The biaxial strain in the (001) plane giving a mean nearest-neighbour distance of 2.705 Å ± 0.001 Å for SbSI (Pnma) is sought. Runs are made with PBE+D3(BJ) in VASP. The available settings are limited to -1, 0, +1 and +2 %.

A first run at 0 % gives 2.711 Å.
Too high, but one run does not show which way to go. At +2 %, 2.705 Å is obtained.
The result lies within the tolerance of the target, so the search was ended after two runs.